**Exercise: screening crystals that contain germanium for a chosen density**

In this exercise I search 13 crystals that contain germanium for a density of 6.124 g/cm³, within 0.100 g/cm³, calculating one candidate at a time with rigid-ion Morse in LAMMPS.

For each candidate I already have the mean atomic mass, shown in the table below.

\begin{tabular}{lrr}
\hline
candidate & structure & mean atomic mass (u) \\
\hline
GeO2 & P6\_3/mmc & 34.9 \\
SrGeO3 & cubic perovskite & 41.6 \\
Zn4SiGeO8 & P3m1 & 35.0 \\
SiGe3O8 & Cc & 31.2 \\
Zr2SiGeO8 & Pm & 34.3 \\
GeO2 & fluorite & 34.9 \\
Li2Ge2O5 & Ccc2 & 26.6 \\
GeSn3O8 & Pmm2 & 46.4 \\
TiGeO4 & I4\_1md & 30.7 \\
ZrGeO4 & P-4m2 & 38.0 \\
ZrSiGe2O8 & Cmm2 & 32.7 \\
SiGeO4 & Fmmm & 27.5 \\
Zr2SiGeO8 & Imm2 & 34.3 \\
\hline
\end{tabular}

To pick candidates, I rely on what earlier results show for crystals that contain germanium: those with a higher mean atomic mass mostly have a higher density. I begin the search with ZrSiGe2O8 and obtain 5.457 g/cm³. This is too low, so I take a crystal with a higher mean atomic mass next: Zn4SiGeO8, whose mean atomic mass is 35.0 u. It gives 5.426 g/cm³. The rule of thumb fails for Zn4SiGeO8, whose result moved away from the target. Clearly mean atomic mass does not decide everything. I continue. Since the value is too low, I move to ZrGeO4, whose mean atomic mass is higher at 38.0 u. The result is 5.790 g/cm³. A straight line through the last two results puts the target at a mean atomic mass of about 40.8 u. Of the candidates left, SrGeO3 comes nearest (41.6 u), and it gives 6.165 g/cm³. That fits 6.124 g/cm³ within the tolerance, and the search ends after four runs.